Matching a required minimum direct gap within a set of crystals of three elements

For 16 crystals of three elements, the aim is to find one with a minimum direct gap of 2.854 eV (tolerance 0.200 eV). The minimum direct gap was obtained one candidate at a time, using PBE in VASP. All structures were relaxed with PBEsol before these calculations were carried out.

The mean atomic mass is already known for every candidate and is listed below.

```
candidate         mean atomic mass (u)
HfTiO4 (Pmn2_1)                     48
AlBN2 (P-4m2)                       16
Sr3P2O8 (R-3m)                      35
MgTiO3 (C2/m)                       24
Sn2OF5 (C2/m)                       44
Pb6SeS5 (C2/m)                     124
Pb2TeS (C2/m)                      144
Hf2SnO6 (Immm)                      64
Cd5HgS6 (P3m1)                      80
CaIn2Se4 (Aem2)                     84
Sc3InN4 (C2/m)                      38
AlInS3 (R-3)                        48
Ru2SiGe (P2_1)                      76
ZrHfO4 (P-4m2)                      56
Cs2CaF4 (I4/mmm)                    55
TaNbO5 (Cm)                         51
```

The choice was guided by a trend seen in earlier results for crystals of three elements: a higher mean atomic mass mostly comes with a smaller minimum direct gap. Starting with Cd5HgS6, a value of 0.737 eV is found. This is too low, so a crystal with a lower mean atomic mass is taken next: Sn2OF5, with a mean atomic mass of 44 u. It gives 2.536 eV. A straight line through the last two results puts the target at a mean atomic mass of about 38 u. Of the remaining candidates, Sc3InN4 comes nearest (38 u), and it gives 1.440 eV. The result for Sc3InN4 moved away from the target, against the rule of thumb, so mean atomic mass is evidently not all that matters. The search is continued. To bring the result up, AlBN2 was tried, having a lower mean atomic mass of 16 u. It gives 3.059 eV. Taking the last two results as a straight line, the target corresponds to a mean atomic mass of roughly 19 u. MgTiO3 (24 u) is the nearest remaining candidate, and 2.890 eV is obtained for it. This crystal meets the tolerance and is the one that was looked for.